### The thickness of a film with (110) faces required for a target mean nearest-neighbour distance of InAuSn (I4mm)

Calculations with PET-MAD-S 1.6 in UPET are used to find the thickness of a film with (110) faces that brings the mean nearest-neighbour distance of InAuSn (I4mm) to 2.8941 Å, within 0.0070 Å. Calculations are available only at the following settings: 4.7, 7, 9.3 and 11.6 Å.

The first run, at 11.6 Å, gives 2.7846 Å. Because the first setting lay at the limit of the range and the value came out too low, only one side is left to search. The run at 9.3 Å gives 2.8116 Å. The direction was right and the distance too short. At 7 Å, the value is 2.8932 Å. The target of 2.8941 Å is thus met within the tolerance, and the search stops here.